Calculations with PET-OMAD-S in UPET were run on 13 crystals that contain niobium, one at a time, to find one whose mean nearest-neighbour distance reached 2.2118 Å within 0.0200 Å. The mean atomic mass of each candidate was already known:

<table>
<tr><th>candidate</th><th>structure</th><th>mean atomic mass (u)</th></tr>
<tr><td>NbW2</td><td>cubic Laves</td><td>154</td></tr>
<tr><td>Ta2NbIr</td><td>Heusler</td><td>162</td></tr>
<tr><td>ScNbGe2Te8</td><td>Cm</td><td>109</td></tr>
<tr><td>Li4NbO4</td><td>I4/m</td><td>21</td></tr>
<tr><td>TaNbCN</td><td>R-3m</td><td>75</td></tr>
<tr><td>HfNbN2</td><td>C2/m</td><td>75</td></tr>
<tr><td>NbPt2Si3</td><td>Pmc2_1</td><td>95</td></tr>
<tr><td>Sc3NbN4</td><td>Pm-3m</td><td>35</td></tr>
<tr><td>NbAs</td><td>P6_3/mmc</td><td>84</td></tr>
<tr><td>TiTaNb2C2</td><td>P3m1</td><td>73</td></tr>
<tr><td>TaNbRu2</td><td>P4/mmm</td><td>119</td></tr>
<tr><td>Ta2Nb2TeC2S</td><td>Pmm2</td><td>91</td></tr>
<tr><td>Nb5Si3</td><td>P6_3/mcm</td><td>69</td></tr>
</table>

Among crystals that contain niobium, a higher mean atomic mass had mostly gone with a larger mean nearest-neighbour distance in earlier results. The search was steered by this.

The search began with Nb5Si3. Result: 2.5943 Å. The last result was above the target. Next was Li4NbO4, chosen for its lower mean atomic mass of 21 u, and it gave 1.9314 Å. A straight line through the last two results put the target at a mean atomic mass of about 41 u. Of those left, Sc3NbN4 came nearest (35 u) and gave 2.2081 Å. Its result lay within the tolerance, so this was the crystal looked for. The search ended after three runs.